The task here is to find the biaxial strain in its plane at which CrCl3 (single layer) has a maximum zone-centre phonon frequency without LO shift of 373.85 cm⁻¹, allowing 0.70 cm⁻¹ either way. The calculations use SevenNet-l3i5 in SevenNet. The settings at which I am able to carry out runs are -1.5, 0, +1.5 and +3 %.

My first run is at 0 %. The result is 378.23 cm⁻¹. The value is too high. With only one run I cannot tell in which direction to move, so I try −1.5 % next and obtain 383.43 cm⁻¹. The linear estimate from the last two runs puts the target at about +1.3 %. The nearest setting I can use is +1.5 %, and there I get 373.69 cm⁻¹. This result lies within the tolerance of the target value, so no further run is needed.